### Finding a suitable substitution energy among gold-doped crystals that contain germanium

The task is to find which of 8 gold-doped crystals that contain germanium has a substitution energy of 2.3 eV, within 0.2 eV. We shall calculate the substitution energy with PBEsol in VASP, taking one candidate after another.

Earlier calculations give the change in volume per atom for every candidate, as shown here.

```
candidate,crystal structure,defect,change in volume (%)
ZnCdGe2P4,I-4,"Au-doped, cell of 32 atoms",-1.082
Pd6Si2Ge,P-62m,"Au-doped, cell of 27 atoms",0.579
SrPd2Ge2,I4/mmm,"Au-doped, cell of 25 atoms",0.681
Co3IrSi3Ge,R3,"Au-doped, cell of 32 atoms",1.107
MgZnGe2O6,R3,"Au-doped, cell of 40 atoms",2.222
Co8Si7Ge,R3,"Au-doped, cell of 32 atoms",2.774
CdGeP2,I-42d,"Au-doped, cell of 32 atoms",-1.018
Mg2SiGeO6,R3,"Au-doped, cell of 40 atoms",2.788
```

We can use earlier results for gold-doped crystals that contain germanium here: those with a larger change in volume per atom mostly have a higher substitution energy, so this guides the choice.

The search starts with Au-doped Mg2SiGeO6, for which we obtain 8.3 eV. That is too high, so we pick a crystal with a smaller change in volume per atom: Au-doped CdGeP2, whose change in volume per atom is −1.018 %. It gives 0.7 eV. The result is below the target, so the next candidate should have a larger change in volume per atom. We choose Au-doped Pd6Si2Ge, with 0.579 %, and get 0.8 eV. Too low. Following the rule of thumb, we move to a larger change in volume per atom and try Au-doped Co3IrSi3Ge (1.107 %), which gives 2.4 eV. This lies within the tolerance, so we have found our crystal after four runs.